Exercise: at which strain along a shortest lattice vector under uniaxial stress does the band gap of BiSbTeSe2 (single layer) reach 1.221 eV, within 0.010 eV? We answer this with calculations using HSE06 in VASP 6.6.1. The structures used here come from an earlier relaxation with PBEsol. Only the following settings can be computed: 0, +1, +2 and +4 %.

We start at 0 %. The result is 1.333 eV.

Step 2. The value from the first run is too high. That run used an end setting, so all remaining settings lie on one side of it. We take +1 % next. The result is 1.281 eV.

The last two runs define a straight line. On it, the target lies at roughly +2.2 %. The closest setting we can use is +2 %, which gives 1.222 eV.

That is within the tolerance, and no further run is needed.